The target is a minimum direct gap of 5.870 eV for Si2N2O (Cmc2_1), within 0.080 eV, and the setting to be found is the pressure. All runs use PBEsol in VASP 6.6.1. Only the settings 0, 5, 10 and 20 GPa can be used for the calculations.

Starting at 0 GPa, the calculation gives 4.936 eV. The starting setting sat at the edge of what is available, and the value it produced is too low. That leaves only settings on one side. Running 5 GPa next gives 5.301 eV.

The straight line through the last two points crosses the target at about 12.8 GPa. Running at 10 GPa, the closest available setting, gives 5.705 eV. The result moved toward the target but did not reach it. Continuing in the same direction, the run at 20 GPa gives 6.085 eV. Since 10 GPa and 20 GPa are adjacent settings and their results enclose 5.870 eV without meeting the tolerance, no setting satisfies the search. The nearest result, 5.705 eV, belongs to 10 GPa. Linear interpolation between the two results suggests about 14.3 GPa for 5.870 eV.